Finding the share of Ta replaced by Ti that gives Ta3Si4Ge2 (C222) the wanted lattice parameter b

I looked for the share of Ta replaced by Ti that brings the lattice parameter b of Ta3Si4Ge2 (C222) to 8.52 Å, within 0.01 Å, using optB88-vdW in SIESTA 5.4.2. Runs are limited to 0, 33.3, 66.7 and 100 %, and no other settings are available.

First run: 100 %, giving 8.39 Å. That first value was too low, and because it came from the setting at the edge of the range, there's just one direction left to try. 66.7 % came next and gave 8.42 Å.

The value moved towards the target without reaching it, so 0 %, further along, is next. It comes out at 8.52 Å. That sits within the tolerance of the target, so no further runs are needed. Total: three runs.

The table below gathers every run from the steps above, in chronological order.

| share replaced (%) | b (Å) |
|---|---|
| 100 | 8.39 |
| 66.7 | 8.42 |
| 0 | 8.52 |